### Search for the biaxial strain in the (10-10) plane that gives Al2GaN3 (P3m1) a target minimum direct gap

At which biaxial strain in the (10-10) plane does the minimum direct gap of Al2GaN3 (P3m1) come to 2.71 eV, within 0.02 eV? Calculations with PBEsol, run in ABINIT, are used to answer this. Only the settings -0.75, 0, +0.75 and +1.5 % can be used for runs.

At 0 %, the first result is 2.96 eV.

Too high. Since one run does not show which way to go, +0.75 % is tried next and gives 2.83 eV.

The last two runs, joined by a straight line, point to about +1.44 %. At +1.5 %, the nearest available, 2.70 eV is obtained.

The target is reached within the tolerance, and the search is stopped.